# Search over strain along [110] under uniaxial stress for a target mean nearest-neighbour distance in BaSn2PbO6 (P4/mmm)

This entry tracks a search over strain along [110] under uniaxial stress for BaSn2PbO6 (P4/mmm). The target is a mean nearest-neighbour distance of 2.2189 Å within 0.0002 Å, and each run uses r2SCAN in VASP. Runs can be done at -1.6, -0.8, 0, +0.8 and +1.6 % only.

First run at 0 %: 2.2185 Å. Because stretching a crystal usually moves its atoms apart, a value that is too low means stepping toward +1.6 %. Result: 2.2195 Å. The target should fall at about +0.64 %, going by a straight line through the last two runs. +0.8 % is the nearest available choice and gives 2.2190 Å. That is within tolerance, so the search stops here.

Every run mentioned above appears in the table below, in run order.

| strain (%) | mean nearest-neighbour distance (Å) |
|---|---|
| 0 | 2.2185 |
| 1.6 | 2.2195 |
| 0.8 | 2.2190 |